Band gap of AlGa5P6 (Cm) as a function of biaxial strain in the (001) plane

The biaxial strain in the (001) plane at which the band gap of AlGa5P6 (Cm) comes to 0.832 eV, within 0.030 eV, is sought. Calculations were performed with PBEsol in VASP 6.6.1. No settings other than 0, +1.5, +3 and +4.5 % were considered in the calculations.

The first run, at 0 %, gives 1.389 eV. The extreme setting used first gave too high a value. Consequently, only the settings on one side were left to be tried, and the run with +1.5 % followed, yielding 1.188 eV. By a linear estimate from the last two runs, the target lies at about +4.2 %. The run is made at the nearest available setting, +4.5 %, and gives 0.816 eV. The target 0.832 eV is thereby reached within the tolerance, and no further runs were made.